## Which pressure gives Mo3Sb7 (Im-3m) the density we want?

At which pressure does the density of Mo3Sb7 (Im-3m) reach 8.481 g/cm³, within 0.010 g/cm³? We answer this with PBE calculations in VASP. The available runs cover 0, 1, 2, 3 and 4 GPa, and no other settings.

Starting at 0 GPa, we obtain 8.405 g/cm³.

We move to 1 GPa, since the value so far is too low and pressure raises the density. This run gives 8.482 g/cm³. This lies within the tolerance of the target, so no further runs are needed.